### The effective electron mass of crystals of three elements: locating a match

We look for a crystal with an effective electron mass of 0.31 mₑ within 0.02 mₑ among 12 crystals of three elements. Each candidate gets its own LDA calculation in VASP 6.6.1.

From earlier calculations we already know the minimum direct gap of every candidate. The table collects these values.

| candidate | minimum direct gap (eV) |
|---|---|
| YGa5N6 (P3m1) | 1.801 |
| BaSnS2 (P2_1/c) | 1.724 |
| CdPbSe2 (R3m) | 1.519 |
| ZrGeO4 (P-4m2) | 1.159 |
| YAlO3 (P3m1) | 3.264 |
| CdPbSe2 (P3m1) | 1.496 |
| Zr3HfS8 (P-4m2) | 0.671 |
| ScBN2 (Pna2_1) | 1.776 |
| TiZnN2 (I-42d) | 2.452 |
| LuAlO3 (R-3) | 4.836 |
| KMgSb (P4/nmm) | 1.282 |
| Si2GeN4 (Pm) | 3.853 |

We let earlier results guide the choice: for crystals of three elements, the effective electron mass is mostly larger where the minimum direct gap is larger.

First we compute BaSnS2 and find an effective electron mass of 0.35 mₑ.

Since the value is too high, we choose CdPbSe2 (R3m), with a smaller minimum direct gap of 1.519 eV, and obtain 0.45 mₑ.

With CdPbSe2 (R3m), the value moves the wrong way, which shows that the minimum direct gap is not the only factor. We keep searching. We need a smaller minimum direct gap and take Zr3HfS8, with 0.671 eV. It returns 0.22 mₑ.

A straight line through the last two results places the target at a minimum direct gap of about 1.003 eV. Among the remaining candidates, ZrGeO4 comes nearest, with 1.159 eV, and gives 0.27 mₑ.

Fitting a straight line to the last two results places the target at a minimum direct gap of about 1.549 eV. CdPbSe2 (P3m1), at 1.496 eV, is the closest of those left, and its result is 0.32 mₑ.

With this the target 0.31 mₑ is reached, and this crystal is our answer. The search uses five runs.